Calculations with MACE-MPA-0 in MACE are made one candidate at a time, to find which of 12 crystals with the rock-salt structure has a shear modulus of 35.73 GPa, within 4.00 GPa. As a starting point, here is the mean nearest-neighbour distance of each candidate from earlier calculations.

```
candidate  mean nearest-neighbour distance (Å)
ScSe                                     2.730
ScS                                      2.602
InSe                                     2.980
YP                                       2.835
ScBi                                     3.011
AsS                                      2.676
VC                                       2.079
NiS                                      2.370
LaO                                      2.550
GaN                                      2.132
InTe                                     3.148
InS                                      2.826
```

Earlier results for crystals with the rock-salt structure show that those with a larger mean nearest-neighbour distance mostly have a lower shear modulus, which helps guide the choice.

A calculation for LaO opens the search and yields 64.54 GPa. Above the target, then. Next in line is ScSe, chosen for its larger mean nearest-neighbour distance of 2.730 Å, and it gives 38.41 GPa. This crystal fits, and the search ends here.